We now use VASP and PBEsol to find out at what share of Ir replaced by Zn the bulk modulus of TiIr3 (Cu3Au type) comes to 209 GPa, allowing a tolerance of 20 GPa. Each calculation has to use one of the settings listed here: 0, 33.3, 66.7 and 100 %.

We begin at 100 %, which gives 115 GPa. As the first run was made at an end of the range and fell short, there is just one direction left to explore. Trying 66.7 % gives 173 GPa. If we draw a straight line through the last two results, it meets the target at roughly 46 %. We therefore run at 33.3 %, the closest available setting, and get 251 GPa. Between the neighbouring settings 33.3 % and 66.7 %, the result passes the target of 209 GPa, yet neither lands within the tolerance. The search therefore ends without a match. The nearest result is 173 GPa, for 66.7 %, and interpolating in a straight line puts the target at about 51 %.